# Control of Fermi velocity in Ti2BrN (Pmm2) by biaxial strain in the (001) plane

This section searches for the biaxial strain in the (001) plane that gives Ti2BrN (Pmm2) a Fermi velocity of 2.213 ×10⁵ m/s, with a tolerance of 0.004 ×10⁵ m/s. All runs use rev-vdW-DF2, as implemented in CP2K 2026.2. The geometries were taken from an earlier relaxation with PBE. Calculations are available only at -0.75, 0, +0.75 and +1.5 %.

We start at +1.5 %, which gives 2.158 ×10⁵ m/s.
With the extreme setting already giving too low a value, only settings in one direction are left to test. Next is 0 %, with a result of 2.214 ×10⁵ m/s.
This run is within the tolerance, and the search concludes after two runs.